The density of CaC2 (I4/mmm) is to be brought to 2.18 g/cm³, within 0.01 g/cm³, by adjusting the biaxial strain in the (001) plane. All runs use optB88-vdW in CP2K 2026.2. Calculations are available only at the following settings: 0, +1.5, +3 and +4.5 %.

The run at 0 % returns 2.24 g/cm³. At this stage the result is too high. It is known that stretching a crystal usually lowers its density. The search therefore moves to +3 %, where the value is 2.12 g/cm³. A straight line through the last two runs reaches the target at about +1.5 %. The nearest available setting, +1.5 %, gives 2.18 g/cm³. With this result inside the tolerance, the search stops.